# Finding a target net spin moment per atom among crystals that contain iron

We look for a crystal with a net spin moment per atom of 2.3 μB, within 0.1 μB. There are 9 crystals that contain iron to choose from. Each candidate is calculated on its own, with r2SCAN+rVV10 in the unnamed code. The crystal structures were relaxed beforehand with another method, PBE. Here is the density of states near the Fermi level for each candidate, taken from earlier calculations.

<table>
<tr><th>candidate</th><th>DOS within 0.2 eV of the Fermi level (states/eV per atom)</th></tr>
<tr><td>MnFeNi (I4mm)</td><td>0.6</td></tr>
<tr><td>Fe2O3 (R-3c)</td><td>0.6</td></tr>
<tr><td>Fe3RuN (C2)</td><td>0.7</td></tr>
<tr><td>SrHfFe2O6 (P4/mmm)</td><td>0.5</td></tr>
<tr><td>Fe3Co2Ni (P-3m1)</td><td>1.1</td></tr>
<tr><td>FeNi (P4/mmm)</td><td>0.6</td></tr>
<tr><td>Sr2HfFeO6 (Fm-3m)</td><td>0.1</td></tr>
<tr><td>SrZrFe2O6 (P4/mmm)</td><td>0.5</td></tr>
<tr><td>Fe3CoNiPd (Amm2)</td><td>0.9</td></tr>
</table>

Which candidate comes next? For crystals that contain iron, earlier results help. A higher density of states near the Fermi level there mostly means a larger net spin moment per atom.

1. Candidate 1 is Sr2HfFeO6. We get a net spin moment per atom of 0.4 μB.
2. The value is below the target. So the next crystal should have a higher density of states near the Fermi level. Fe3CoNiPd has 0.9 states/eV per atom, and it gives 1.9 μB.
3. We draw a straight line through the last two results. It points to a density of states near the Fermi level of about 1.1 states/eV per atom. The closest remaining crystal is Fe3Co2Ni (1.1 states/eV per atom). Its result is 2.3 μB.

This value is close enough to 2.3 μB. We have found our crystal.